# How biaxial strain in the (001) plane controls the density of AlNi3C (Pm-3m)

For AlNi3C (Pm-3m), the density depends on biaxial strain in the (001) plane. Which value gives 6.711 g/cm³, within 0.010 g/cm³? MACE-MPA-0 calculations in MACE 0.3.16 decide. The choice of settings is fixed. Calculations can be done at -2.25, -1.5, -0.75 and 0 %, and at no other values.

The first run, at 0 %, gives 6.681 g/cm³. We know that stretching a crystal usually lowers its density. The current value is too low. This points to -1.5 % as the next setting. The result is 6.817 g/cm³. One side of the target is at -1.5 %, the other at 0 %. The run at -0.75 %, between them, gives 6.749 g/cm³. The search ends without a match. Settings -0.75 % and 0 % are neighbours, and 6.711 g/cm³ falls between their results. Both miss the tolerance. Of the two, 0 % comes closest at 6.681 g/cm³. Linear interpolation puts the target near -0.33 %.